## Searching crystals that contain nitrogen for a wanted minimum direct gap

Among 10 crystals that contain nitrogen, which one reaches a minimum direct gap of 0.8 eV, to within 0.1 eV? Candidates are calculated one by one with LAK in VASP 6.6.1. The mean atomic mass of each candidate is already known and is listed below.

| candidate | mean atomic mass (u) |
|---|---|
| ScAlN2 (P3m1) | 25 |
| ScAlIn2N4 (Cm) | 45 |
| Ga2PN (P-4m2) | 46 |
| In3BN4 (R-3m) | 51 |
| ScAlN2 (R3m) | 25 |
| AlIn3N4 (P3m1) | 53 |
| ScBN2 (P3m1) | 21 |
| ScGaN2 (P3m1) | 36 |
| ScAl2N3 (Immm) | 23 |
| YSc2In2N5 (R3m) | 48 |

The choice is guided by earlier results for crystals that contain nitrogen. In these, crystals with a higher mean atomic mass mostly have a smaller minimum direct gap.

1. Starting with ScGaN2, the minimum direct gap is 2.8 eV.
2. The result is above the target. I turn to a crystal with a higher mean atomic mass, AlIn3N4 (53 u), which gives 0.8 eV.

That matches the target of 0.8 eV, and the search stops after two runs.